## Tuning the maximum zone-centre phonon frequency without LO shift of AlCuS2 (I-42d) by biaxial strain in the (110) plane

At what biaxial strain in the (110) plane is the maximum zone-centre phonon frequency without LO shift of AlCuS2 (I-42d) equal to 423.1 cm⁻¹, within 2.0 cm⁻¹? r2SCAN calculations in the unnamed code give the answer. Runs are possible only at the following settings: -3, -1.5, 0, +1.5 and +3 %.

The search starts at 0 %, with a result of 441.9 cm⁻¹. The result is too high, and a single run cannot tell which way to move. At -1.5 % it is 452.5 cm⁻¹. The last two results, joined by a straight line, hit the target at about +2.7 %. A run at +3 %, the nearest setting, gives 424.0 cm⁻¹. That result is close enough to 423.1 cm⁻¹. The search stops after three runs.